Calculations with PBEsol in VASP were used to locate the biaxial strain in the (0001) plane at which the in-plane stress of La (hcp) came to -0.4 GPa, within 0.1 GPa. Only the settings -1.6, -0.8, +0.8 and +1.6 % were available for the calculations.

At -1.6 %, the initial run resulted in -0.8 GPa. The result was too low, so the next setting was taken on the side indicated by the relation that more stretching needs more tensile stress. -0.8 % was then calculated, giving -0.4 GPa. With this value within the tolerance, the search ended.